We run VASP 6.6.1 with r2SCAN+D3(BJ) on Ga7InSe7S (P3m1) and change the pressure until the volume per atom lands on 22.8 Å³, within 0.1 Å³. The settings we can actually compute are 0, 1.5, 3, 4.5 and 6 GPa, and that is the full list.

We begin with 0 GPa, which gives 24.7 Å³. Right now we are too high. Here the physics helps: pressure lowers the volume per atom. That points us to 3 GPa, which gives 22.9 Å³. So 3 GPa is our answer, with 22.9 Å³. It takes two runs to get there.